**The transverse speed of sound of crystals of space group P4/mmm that contain carbon: locating a chosen value**

Which of 10 crystals of space group P4/mmm that contain carbon has a transverse speed of sound of 3.85 km/s, within 0.06 km/s? The transverse speed of sound is calculated with PET-OMAD-S in UPET for one candidate at a time. Earlier calculations provide the mean nearest-neighbour distance for every candidate, as collected in the following table.

\begin{tabular}{lr}
\hline
candidate & mean nearest-neighbour distance (Å) \\
\hline
HfNbCN & 2.2299 \\
ZrHfCN & 2.2900 \\
TiVC2 & 2.0967 \\
HfTa3C4 & 2.2197 \\
V2SiC & 2.2474 \\
HfTiCN & 2.1960 \\
TiTaC2 & 2.1798 \\
Ca2YPC & 2.5789 \\
ZrVC2 & 2.1959 \\
Ta2SiC & 2.3910 \\
\hline
\end{tabular}

For crystals of space group P4/mmm that contain carbon, earlier results indicate that the transverse speed of sound is mostly lower where the mean nearest-neighbour distance is larger. The search uses this as a guide. First comes HfTa3C4, with a transverse speed of sound of 3.37 km/s. Too low a result calls for a smaller mean nearest-neighbour distance, and TiVC2, with 2.0967 Å, gives 5.58 km/s. On a straight line through the two latest results, the target lies near a mean nearest-neighbour distance of 2.1930 Å. Among the remaining candidates, ZrVC2 (2.1959 Å) is closest and yields 4.99 km/s. With the result above the target, HfTiCN is chosen for its larger mean nearest-neighbour distance of 2.1960 Å. It gives 4.25 km/s. No crystal was found. According to the guiding rule and the values computed so far, the wanted structure should have a mean nearest-neighbour distance between 2.1960 Å and 2.2197 Å, but no untried candidate has a value in that range. The closest result was the 4.25 km/s obtained for HfTiCN.